Determination of the strain along [111] under uniaxial stress giving a set mean nearest-neighbour distance for TaC (rock salt)

Target: a mean nearest-neighbour distance of 2.242 Å within 0.001 Å for TaC (rock salt). Variable: strain along [111] under uniaxial stress. Calculations: LAK, VASP. Restriction: the setting is limited to -1.5, 0, +1.5 and +3 %.

First run, at +1.5 %: 2.252 Å. Result so far: too high. Known relation: stretching a crystal usually moves its atoms apart. Next setting accordingly: 0 %. Value: 2.247 Å. The linear estimate is about -1.5 %, and the nearest setting available is -1.5 %. It gives 2.242 Å. The result lies within the tolerance around the target 2.242 Å. The search stops after three runs.